Density of Hf3NbN4 (R-3m) as a function of biaxial strain in the (0001) plane

At what biaxial strain in the (0001) plane does the density of Hf3NbN4 (R-3m) equal 12.362 g/cm³ to within 0.020 g/cm³? This is determined by RPBE calculations in SIESTA. The set of permitted settings is restricted to -3, -2, -1 and 0 %.

Starting at 0 %, the result is 12.100 g/cm³.

The current result is too low, and stretching a crystal usually lowers its density. The search therefore moves to -2 %. Result: 12.369 g/cm³. The tolerance is met, and no further runs are needed. The search took two runs.